# Tuning the mean nearest-neighbour distance of NiF2 (P4_2/mnm) by biaxial strain in the (001) plane

Using GPAW with PBEsol, the search determines the biaxial strain in the (001) plane at which the mean nearest-neighbour distance of NiF2 (P4_2/mnm) equals 1.960 Å, within a tolerance of 0.002 Å. The available settings are -1.6, -0.8, 0, +0.8 and +1.6 %, and runs at any other setting are not possible.

Starting at 0 %, the workflow obtains 1.985 Å. The latest result is too high. The next setting is taken from the side indicated by the fact that stretching a crystal usually moves its atoms apart, so the search proceeds to -0.8 %, where the value is 1.972 Å.

A linear estimate based on the last two runs gives about -1.54 %, and the run at the nearest available setting, -1.6 %, results in 1.961 Å. This result lies within the tolerance around the target of 1.960 Å, so the search stops here after three runs.